Goal: a mean nearest-neighbour distance of 2.135 Å (within 0.001 Å) for MgZn2O3 (C2/m), to be reached by adjusting the biaxial strain in the (001) plane. All runs used MACE-MPA-0 in MACE 0.3.16. The runs were limited to -1.5, -0.75, 0, +0.75 and +1.5 %. No other settings were possible.

The first run, at 0 %, gave 2.142 Å. So far the result was too high. It is known that stretching a crystal usually moves its atoms apart. On that basis −0.75 % was chosen next. It gave 2.135 Å. That met the target within the tolerance. The search was closed after two runs.